## Finding the biaxial strain in the (001) plane that gives GeSb (rock salt) a chosen Fermi velocity

This search uses PBE in FLEUR MaX-R8.1 to find the biaxial strain in the (001) plane at which GeSb (rock salt) reaches a Fermi velocity of 13.88 ×10⁵ m/s within 0.03 ×10⁵ m/s. Runs were not possible at arbitrary settings. We could use 0, +1, +2 and +3 % and no others.

To start, we try +3 %, which gives 13.39 ×10⁵ m/s.

With the starting setting at one extreme and its result too low, the remaining options all lay in one direction. Following that direction, +2 % was run next and gave 13.68 ×10⁵ m/s.

Assuming the result changes linearly through the last two runs, the target lies at about +1.3 %. Using the nearest possible setting, +1 %, we obtain 13.86 ×10⁵ m/s.

That is close enough to the target of 13.88 ×10⁵ m/s, and no further runs were needed. In total the search took three runs.

All runs mentioned so far appear below, listed in the order they were made.

```json
[
  {"strain (%)": 3, "mean Fermi velocity (×10⁵ m/s)": 13.39},
  {"strain (%)": 2, "mean Fermi velocity (×10⁵ m/s)": 13.68},
  {"strain (%)": 1, "mean Fermi velocity (×10⁵ m/s)": 13.86}
]
```